For ZnTe (zinc blende), the pressure was sought at which the density equals 5.686 g/cm³ to within 0.020 g/cm³, using UPET 0.3.1 with PET-OMat-S+D3(BJ). Calculations are available only at 0, 1, 2 and 4 GPa.

At 4 GPa, the first calculation yielded 6.095 g/cm³. As the result is too high and pressure raises the density, the search was moved accordingly. With 1 GPa, 5.798 g/cm³ was obtained. A linear estimate from the last two results places the target near -0.1 GPa. The closest available setting is 0 GPa, which gave 5.681 g/cm³. The required value of 5.686 g/cm³ is reproduced within the tolerance. No further settings were tried.